# Finding the thickness of a film with (10-10) faces that gives Li3P (P6_3/mmc) the wanted band gap

We seek the thickness of a film with (10-10) faces at which Li3P (P6_3/mmc) attains a band gap of 0.48 eV to within 0.03 eV, determining it through PBE calculations in CP2K 2026.2. All crystals were first relaxed at the PBEsol level, and these structures were then used throughout. Because runs can be performed only at 3.6, 7.3, 10.9 and 14.6 Å, the discussion that follows is confined to these settings.

At 3.6 Å, the initial calculation yields 0.93 eV. A value that is too high at the very end of the range leaves only the settings on one side to be tried, and the search accordingly moved to 7.3 Å, where the result was 0.49 eV. This value is within the tolerance of the target, so no further runs were needed, and the search was complete after two runs.